The task is to find, among 9 indium-doped crystals, a crystal with a maximum gap near the Fermi level of 0.4 eV to within 0.1 eV. Each candidate is calculated in turn with PBEsol in the unnamed plane-wave code.

Earlier calculations provide the distance to the site's neighbours for every candidate, as summarised below.

| candidate | crystal structure | defect | mean distance to neighbours (Å) |
|---|---|---|---|
| Mg3Zn2O5 | I4/mmm | In-doped, cell of 50 atoms | 2.183 |
| IrSnSe | P2_1/c | In-doped, cell of 36 atoms | 2.725 |
| Si3Ge3N8 | Pm | In-doped, cell of 28 atoms | 2.026 |
| SnPb4Se5 | R-3m | In-doped, cell of 30 atoms | 2.926 |
| Si3GeO8 | P2/m | In-doped, cell of 48 atoms | 2.053 |
| AgGaS2 | I-42d | In-doped, cell of 32 atoms | 2.461 |
| BaLiAgGeSe4 | I-4 | In-doped, cell of 32 atoms | 2.563 |
| Ti4Bi2O11 | C2/m | In-doped, cell of 34 atoms | 2.142 |
| MgZnCdO3 | Cm | In-doped, cell of 36 atoms | 2.081 |

Previous results for indium-doped crystals suggest that their maximum gap near the Fermi level mostly falls as the distance to the site's neighbours rises, being smaller where the distance to the site's neighbours is larger. This relation guided which candidates were tried.

1. Starting with In-doped Si3Ge3N8, the calculated maximum gap near the Fermi level is 2.6 eV.
2. To bring the result down, we choose a crystal with a larger distance to the site's neighbours, In-doped IrSnSe at 2.725 Å, which gives 0.5 eV.

Since this result lies within the tolerance, the crystal is the one sought, and no further candidates were needed.